Which of 10 crystals of four elements has a formation energy of -0.5264 eV/atom, within 0.0900 eV/atom? We compute the formation energy one candidate at a time with SevenNet-l3i5 in SevenNet.

Earlier calculations give the mean nearest-neighbour distance of each candidate:

```
candidate   structure  mean nearest-neighbour distance (Å)
InFe3CoIr3       Pmmm                               2.5575
KLiNb2O6           C2                               2.0608
ZnCdGe2O6          R3                               1.9516
GeBiSbS4        I-4m2                               2.7629
CaTi2PbO6      P4/mmm                               2.1108
CoPtRuSi6        Imm2                               2.3368
MgZn4CdO6          Cm                               2.0124
YSc2AlN4         P2/m                               2.2345
YSc2Ga2N5       I-4m2                               2.0761
NiPd2SiGe2      P-4m2                               2.5244
```

Among crystals of four elements, a larger mean nearest-neighbour distance has mostly gone with a higher formation energy in earlier results. The choice follows this.

We start with YSc2Ga2N5, which gives -1.0952 eV/atom. Since the value is too low, we pick YSc2AlN4 with its larger mean nearest-neighbour distance (2.2345 Å) and obtain -1.5352 eV/atom. YSc2AlN4 took the value further from the target despite its mean nearest-neighbour distance, so the rule of thumb has limits here. We continue. Since the value is too low, we pick NiPd2SiGe2 with its larger mean nearest-neighbour distance (2.5244 Å) and obtain -0.3226 eV/atom. Since the value is too high, we pick CoPtRuSi6 with its smaller mean nearest-neighbour distance (2.3368 Å) and obtain -0.4694 eV/atom. That matches -0.5264 eV/atom within tolerance, and this crystal is the one looked for, found after four runs.